LiPF6 (R-3): biaxial strain in the (0001) plane required for a target band gap

For LiPF6 (R-3), the biaxial strain in the (0001) plane giving a band gap of 7.48 eV within 0.01 eV is located with PBE calculations in VASP. Calculations are available only at 0, +1, +2 and +3 %.

Starting at 0 %, the result is 7.53 eV. With the first run at an end of the range and its value too high, the remaining candidates all lie on one side. +1 % comes next and yields 7.48 eV. This lies within tolerance, so the search stops after two runs.